Runs with Stillinger-Weber in LAMMPS are used to find the biaxial strain in the (001) plane that brings the density of Zn2SeS (P-4m2) to 4.590 g/cm³, within 0.006 g/cm³. The choice is limited to -1, 0, +1 and +2 %, since runs are possible only there.

The first result, at +1 %, is 4.632 g/cm³.

So far the result is too high, and stretching a crystal usually lowers its density. The search therefore continues with +2 %, giving 4.591 g/cm³. That is close enough to 4.590 g/cm³. The search needed two runs in all.